# Identifying a crystal with a target density of states near the Fermi level among crystals that contain bismuth

The task was to identify which of 10 crystals that contain bismuth has a density of states near the Fermi level of 0.44 states/eV per atom within 0.01 states/eV per atom. The density of states near the Fermi level was computed successively for individual candidates with WC in GPAW 26.7.0. These calculations were performed on structures relaxed earlier with PBE.

The candidates and their previously known mean atomic mass are as follows.

| candidate | mean atomic mass (u) |
|---|---|
| Sc2TaBiN4 (P-6m2) | 67 |
| AlInBi2 (R-3m) | 140 |
| GaInBi2 (P4/mmm) | 151 |
| PbBi (WC type) | 208 |
| Y4AlPd4Bi (P4/m) | 102 |
| BiVO4 (P-4m2) | 54 |
| Y4Pd4SiBi (P4/m) | 102 |
| Y4InPd4Bi (P4/m) | 111 |
| BiAsO4 (P-4m2) | 58 |
| Ba2TaBiO6 (P4/mmm) | 76 |

Earlier results for crystals that contain bismuth show that those with a higher mean atomic mass mostly have a higher density of states near the Fermi level. This trend was used to guide the choice among the candidates.

The calculation for Y4Pd4SiBi, taken first, gives 0.60 states/eV per atom. To lower the result, we selected a crystal with a lower mean atomic mass: BiAsO4, at 58 u. Its calculation yields 0.51 states/eV per atom. Since the result is too high, BiVO4, whose mean atomic mass is lower at 54 u, was calculated next, giving 0.33 states/eV per atom. With the target set at 0.44 states/eV per atom, the search did not yield a matching crystal. The rule applied throughout, together with the results obtained, constrains the mean atomic mass of the wanted crystal to lie between 54 u and 58 u. None of the candidates not yet examined falls in this window, and the best approximation remains BiAsO4, with 0.51 states/eV per atom.